The question was at which strain along [0001] under uniaxial stress the density of TaCrWC (P-3m1) reached 14.163 g/cm³, within 0.020 g/cm³. I answered it with calculations using LDA in Quantum ESPRESSO. The calculations could only be run at -2.4, -1.2, 0, +1.2 and +2.4 %.

The first run, at +1.2 %, gave 14.080 g/cm³.

With the result too low, I used the fact that stretching a crystal usually lowers its density to pick the side of the next step. 0 % gave 14.168 g/cm³.

That was within the tolerance of the target, so the search stopped there.